The question is at which strain along [100] under uniaxial stress the mean nearest-neighbour distance of AlGa2InAs4 (Pm) reaches 2.4819 Å, within 0.0007 Å. Calculations with PBEsol in GPAW are used to answer it. Calculations are available only at -1.5, -0.75, 0, +0.75 and +1.5 %.

A first run at -0.75 % gives 2.4745 Å.

Because stretching a crystal usually moves its atoms apart, the search can respond to a value that is too low in a definite way. It continues with 0 %. That run gives 2.4793 Å.

Fitting a straight line through the last two runs suggests about +0.41 %. At +0.75 %, the nearest available setting, the value is 2.4820 Å.

This result is within the tolerance. No further run is needed.